For WMo6 (Fmmm), we vary the biaxial strain in the (010) plane and calculate the mean nearest-neighbour distance with EAM in LAMMPS until it meets 2.6475 Å, within 0.0040 Å. We can run calculations only at -3, -2, -1 and 0 %.

The search begins at 0 %, with a result of 2.7290 Å. The current result is too high, and stretching a crystal usually moves its atoms apart. The next run therefore uses -1 % and yields 2.7023 Å. The last two runs, joined by a straight line, point to roughly -3.1 %. At -3 %, the nearest available setting, the result is 2.6469 Å. The result matches the target of 2.6475 Å within the tolerance, and the search stops after three runs.